Which of the 13 point defects in crystals that contain titanium has a maximum gap near the Fermi level of 1.76 eV, within 0.10 eV? To answer this, candidates were calculated one after another with PBEsol in the unnamed plane-wave code. Prior calculations have established the distance to the site's neighbours of all the candidates, and we summarise them as follows.

| candidate | crystal structure | defect | mean distance to neighbours (Å) |
|---|---|---|---|
| TiNi4SiO8 | F-43m | Bi-doped, cell of 28 atoms | 2.3005 |
| PbTiO3 | P2_1/m | Bi-doped, cell of 30 atoms | 2.3846 |
| Hf2TiO6 | C222 | 25% Ag | 1.9379 |
| TiSiO4 | C2 | 4.17% N | 1.7858 |
| ThTi2O6 | C2/c | 12.5% In | 2.1349 |
| TiSnPb2O6 | P4mm | In-doped, cell of 40 atoms | 2.1705 |
| Ti2Pt2SiGe | P-4m2 | Co-doped, cell of 24 atoms | 2.4233 |
| TiSiC2 | R3m | Zr-doped, −1% biaxial strain in the (0001) plane, cell of 64 atoms | 2.1233 |
| ZrHfTiGeO8 | I-4 | Nb-doped, cell of 48 atoms | 2.1574 |
| Hf2TiSe4S2 | – | Bi-doped, sheet, cell of 27 atoms | 3.0655 |
| Na4TiP2O9 | Cmme | Mg-doped, cell of 32 atoms | 2.1064 |
| ZrTi3O8 | P2 | P-doped, cell of 24 atoms | 2.1997 |
| TiO2 | I4_1/amd | K-doped, cell of 30 atoms | 2.5636 |

For point defects in crystals that contain titanium, previous calculations indicate that those with a larger distance to the site's neighbours mostly have a smaller maximum gap near the Fermi level, and the next candidate was chosen on this basis.

The initial candidate was Nb-doped ZrHfTiGeO8, whose maximum gap near the Fermi level came out at 2.97 eV. To lower the value, a candidate with a larger distance to the site's neighbours was selected. K-doped TiO2, with 2.5636 Å, gave 1.81 eV. As the value lies within the tolerance, this is the crystal sought, found after two runs.